### On the strain along [100] under uniaxial stress required for a chosen band gap in BeO (P4_2/mnm)

The aim is to find the strain along [100] under uniaxial stress that brings the band gap of BeO (P4_2/mnm) to 8.161 eV with a tolerance of 0.010 eV. Calculations are carried out at the r2SCAN+D3(BJ) level in the unnamed plane-wave code. No settings other than 0, +1.5, +3 and +4.5 % were included in the calculations.

At +4.5 %, the first run returns 7.974 eV. The starting setting lay at the end of the available range and produced a value that was too low. Only settings on one side are thus admissible, and +3 %, tested next, gives 8.064 eV.

A straight line through the last two runs reaches the target at approximately +1.4 %. The nearest available setting, +1.5 %, gives 8.123 eV. The last two runs, joined by a straight line, indicate a setting of about +0.5 %. The nearest available choice is 0 %, returning 8.182 eV. The target of 8.161 eV lies between the results for the adjacent settings 0 % and +1.5 %, yet neither falls within the tolerance. The closer of the two is 0 %, at 8.182 eV, and linear interpolation places the target at approximately +0.5 %.